**A target volume per atom among crystals that contain tungsten**

The question here is which of 15 crystals that contain tungsten has a volume per atom of 25.596 Å³, within 0.400 Å³. We calculate the volume per atom for one candidate at a time, using rev-vdW-DF2 in Quantum ESPRESSO 7.5. We start from the known mean atomic mass of each candidate, listed here.

| candidate | mean atomic mass (u) |
|---|---|
| W3SnTe2Se6 (P-6m2) | 116.6 |
| HfWTe4 (P3m1) | 145.5 |
| TaNbWMoSe8 (Pmm2) | 98.8 |
| W2Mo2Se3S5 (Cm) | 79.7 |
| WSnSe4 (P-6m2) | 103.1 |
| Nb2WMoSe8 (Imm2) | 91.4 |
| TaWSe4 (P2/m) | 113.4 |
| WPF (P-6m2) | 77.9 |
| Ti3WTe6Se2 (P3m1) | 104.2 |
| NbWP2Br2 (P-6m2) | 83.1 |
| WSbCl (P-6m2) | 113.7 |
| WTeSe (P6_3mc) | 130.1 |
| WMoO6 (Pmc2_1) | 47.0 |
| CrWS4 (P-6m2) | 60.7 |
| WMoTe4 (P-6m2) | 131.7 |

Among crystals that contain tungsten, a higher mean atomic mass mostly goes with a larger volume per atom, according to earlier results. This guided which candidate to try next.

1. The search begins with WPF. Its volume per atom is 15.048 Å³.
2. The last result falls short, so we go to HfWTe4, where the mean atomic mass is higher (145.5 u). The calculation gives 27.762 Å³.
3. The next candidate is chosen with a straight line through the last two results, which meets the target at a mean atomic mass of about 134.0 u. This is closest to WMoTe4 (131.7 u), which gives 25.657 Å³.

Since this crystal meets the target, we stop here.